Target: an effective electron mass of 2.02 mₑ for MgCu2O4 (I4_1/a), within 0.02 mₑ. Setting to vary: pressure. Each value is calculated with PBE in Quantum ESPRESSO. The setting is limited to a fixed set. It can take 0, 1.5, 3 and 6 GPa, and nothing in between.

First run: 1.5 GPa. Result: 2.28 mₑ.
The value is too high. We do not yet know the direction, so we try 0 GPa. This gives 2.42 mₑ.
Draw a straight line through the last two points. It hits the target near 4.3 GPa. The next run is at 3 GPa and gives 2.20 mₑ.
A straight line through the last two runs reaches the target at about 5.5 GPa. The nearest available setting is 6 GPa. It gives 2.03 mₑ.
The result lies within the tolerance, so the search is over.